Using PET-MAD-S 1.6 in UPET 0.3.1, we calculate the volume per atom of 9 crystals of space group Imm2 one by one until a value of 7.3 Å³, within 0.8 Å³, is found.

The mean atomic mass of each candidate is already known and is listed below.

| candidate | mean atomic mass (u) |
|---|---|
| B3PN2 | 15.24 |
| Zn3Cd2Te4Se | 101.03 |
| GeSn4C | 93.25 |
| Ga2BAs3 | 62.50 |
| B3As2N | 32.71 |
| MgZnCdTe3 | 97.48 |
| Al3Ga2As2P3 | 46.32 |
| GeBi2Te2Se2 | 129.10 |
| Zn2Hg3Te4Se | 132.19 |

The choice of candidates follows a trend from earlier results for crystals of space group Imm2: a higher mean atomic mass mostly comes with a larger volume per atom.

As the first candidate, Ga2BAs3 has a volume per atom of 19.3 Å³. Since the result exceeds the target, the next candidate has a lower mean atomic mass. This is B3PN2 (15.24 u), which gives 7.7 Å³. With a result matching 7.3 Å³, this crystal is the one sought, identified after two runs.